Calculations with r2SCAN in VASP 6.6.1, one candidate at a time, are used to find which of 9 films that contain lanthanum has an ionisation energy of 4.7 eV, allowing 0.1 eV.

For every candidate, the band gap is known from previous calculations, as the following table shows.

| candidate | crystal structure | film | band gap (eV) |
|---|---|---|---|
| LaLuY2O6(010) | Cm | 5.5 Å | 2.84 |
| LaHS(100) | P4/nmm | 16.3 Å | 0.87 |
| La2ZnNiO6(11-20) | R-3 | 11.0 Å | 0.85 |
| LaAs(001) | rock salt | 9.3 Å | 0.15 |
| LaClO(100) | P4/nmm | 12.4 Å | 4.60 |
| CaLaAlO4(100) | I4mm | 9.3 Å | 3.17 |
| LaZnSbO(100) | P4/nmm | 4.2 Å | 0.86 |
| NaLaO2(11-20) | R-3m | 7.2 Å | 2.91 |
| LaNbO4(001) | I4_1/a | 11.7 Å | 4.38 |

The choice is guided by a trend seen in earlier results for films that contain lanthanum: those with a larger band gap mostly have a higher ionisation energy as well.

For LaZnSbO(100), the first crystal tried, the result is 3.7 eV. The result falls short, which calls for a crystal with a larger band gap. The choice falls on LaLuY2O6(010), at 2.84 eV, and the calculation gives 4.1 eV. Being too low, the result points towards a larger band gap, so CaLaAlO4(100) is tried next. Its band gap is 3.17 eV, and it yields 4.5 eV. The value lies below the target. A larger band gap is needed, and LaNbO4(001), with 4.38 eV, gives 7.2 eV. After four runs, the search ends without a match. Judging by the results gathered so far and the rule that steered the search, the crystal we are looking for should have its band gap somewhere between 3.17 eV and 4.38 eV, yet none of the candidates still untried falls in that window. The nearest result came from CaLaAlO4(100), at 4.5 eV.